The aim is to find the pressure at which the maximum zone-centre phonon frequency without LO shift of TiMoN2 (P-6m2) reaches 588.5 cm⁻¹, within 1.0 cm⁻¹. This is determined by calculations with PBE in VASP. Calculations can be carried out only at the following settings: 0, 3, 6 and 9 GPa.

The first run, at 0 GPa, gives 579.0 cm⁻¹. The value from the first run was too low, and that run already used an extreme setting. So the search can only go one way. 3 GPa comes next and gives 588.1 cm⁻¹. This satisfies the tolerance. In total the search comprised two runs.